At which pressure does the lattice parameter b of Sc2InN3 (Immm) reach 4.564 Å, within 0.002 Å? This is answered by calculations with PBE in SIESTA. Only the settings 0, 2, 4 and 6 GPa can be computed.

The first run, at 2 GPa, gives 4.581 Å.

So far the value is too high. It is known that pressure usually shortens the lattice parameters. The search therefore moves to 4 GPa, with the result 4.565 Å. This is within the tolerance, so the search ends.